AlN (zinc blende): finding the volume per atom that gives the wanted band gap

For AlN (zinc blende), which volume per atom gives a band gap of 12.19 eV? A result within 0.02 eV counts. We find out with HF in VASP. Keep the available settings in mind. They are 10.001, 10.417, 10.43, 10.626 and 11.042 Å³, and nothing in between.

The first try is at 10.001 Å³, and it gives 12.94 eV. Since the first setting was at the end of the list and gave a value that is too high, the remaining settings all lie on one side. We take 10.417 Å³. The result is 12.23 eV. From the last two runs, a linear estimate puts the target at about 10.440 Å³. We take 10.43 Å³, the closest available. It gives 12.19 eV. Good, that is within the tolerance. No more runs are needed.